## A crystal with a wanted density among crystals of space group P2_1/c that contain oxygen

We are given 11 crystals of space group P2_1/c that contain oxygen and need one with a density of 4.1 g/cm³, to within 0.3 g/cm³. Candidates are calculated one by one using PBEsol in SIESTA. The table gives the known mean atomic mass of the candidates.

\begin{tabular}{lr}
\hline
candidate & mean atomic mass (u) \\
\hline
ZrGeO4 & 38 \\
SiSe2O6 & 31 \\
TaNO & 70 \\
CsHSO4 & 33 \\
Na2Zn2O3 & 32 \\
TiO2 & 27 \\
SrLa2SnO6 & 58 \\
RbHSO4 & 26 \\
Bi2O3 & 93 \\
HfO2 & 70 \\
MoO3 & 36 \\
\hline
\end{tabular}

Among crystals of space group P2_1/c that contain oxygen, earlier results show that the density is mostly higher where the mean atomic mass is higher. This rule guides the search.

The first candidate is HfO2, whose density comes out as 10.3 g/cm³.

Too high, then. Next is RbHSO4, whose mean atomic mass of 26 u is lower, and it yields 3.1 g/cm³.

A straight line through the last two results puts the target at a mean atomic mass of about 32 u. Of the remaining candidates, Na2Zn2O3 (32 u) comes nearest and gives 4.2 g/cm³.

With this crystal the search ends after three runs.